This section looks for the strain along [1-100] under uniaxial stress that gives NiO2 (CdI2 type) a band gap of 0.864 eV, allowing a tolerance of 0.003 eV. The calculations were carried out with LDA in Elk. All structures had first been relaxed with HSE06+D3, and these relaxed structures were then used for the calculations. It should be said that runs could only be carried out at -1.6, -0.8, 0, +0.8 and +1.6 %, and no intermediate settings were considered.

The first run, at 0 %, gives 0.857 eV. Since this is too low and a single run gives no direction, a second run followed at -0.8 %, giving 0.864 eV. This lies close enough to the target of 0.864 eV, and the search was therefore stopped after two runs.